**Which biaxial strain in the (001) plane gives LiLaSb2O7 (I-4m2) the density we want**

This search looks for the biaxial strain in the (001) plane that gives LiLaSb2O7 (I-4m2) a density of 5.856 g/cm³, within 0.006 g/cm³. All runs use LDA in VASP. Only a fixed set of settings is available for runs, namely -4.5, -3, -1.5 and 0 %.

Starting at 0 %, we get 5.732 g/cm³. We know that stretching a crystal usually lowers its density. With the current value too low, that points toward -1.5 %, which comes out at 5.779 g/cm³.

Drawing a straight line through the last two results puts the target near -4.0 %. We run the closest setting, -4.5 %, and get 5.856 g/cm³. That lands within the tolerance, so we are done after three runs.